# Finding the pressure at which TiVSi2 (Cmmm) reaches the wanted lattice parameter c

Using PET-MAD-S 1.6 in UPET 0.3.1, we search for the pressure at which the lattice parameter c of TiVSi2 (Cmmm) equals 7.414 Å within 0.003 Å. Runs are possible only at 0, 4, 8 and 12 GPa.

At 8 GPa, the first run gives 7.374 Å. So far the result is too low, and pressure usually shortens the lattice parameters. The search therefore moves to 0 GPa, giving 7.413 Å. This is close enough to the target, and the search ends after two runs.